It is to be found which of 12 crystals of space group Fm-3m that contain fluorine reaches a volume per atom of 15.4 Å³ to within 0.4 Å³. For this, LDA calculations in VASP are run on one candidate at a time. For all candidates, the mean atomic mass is known in advance. The values are given in the following table.

| candidate | mean atomic mass (u) |
|---|---|
| TlCuF6 | 48 |
| MgZrF6 | 29 |
| Rb2NbF6 | 42 |
| Na3ScF6 | 23 |
| Cs2YTlF6 | 67 |
| Cs3BiF6 | 72 |
| SiH8N2F6 | 10 |
| K2LiAlF6 | 23 |
| K2LiAsF6 | 27 |
| Ba2IrO6F | 58 |
| CaPbF6 | 45 |
| K3YF6 | 32 |

Earlier results for crystals of space group Fm-3m that contain fluorine show that those with a higher mean atomic mass mostly have a larger volume per atom. This trend is used to guide the choice of candidates. A first calculation was made for CaPbF6, giving 19.2 Å³. That is too high, so the next candidate should have a lower mean atomic mass: MgZrF6, with a mean atomic mass of 29 u. It gives 15.2 Å³. This is the crystal that was looked for, and no further candidates are examined. In total, two runs were required.